Choosing the biaxial strain in the (001) plane that gives CuH4C5SN3 (P2_1) a wanted in-plane stress

We want the biaxial strain in the (001) plane at which CuH4C5SN3 (P2_1) has an in-plane stress of -0.16 GPa, give or take 0.04 GPa. To find it we run PBE+D3(BJ) calculations with VASP 6.6.1. Keep in mind, though, that runs are possible at -1, -0.5, +0.5 and +1 % and nowhere in between.

We start at +1 %, which gives 0.39 GPa. The value so far is too high, and since more stretching needs more tensile stress, the next setting to try is -0.5 %, which gives -0.16 GPa. That is close enough, and with two runs made the search is finished.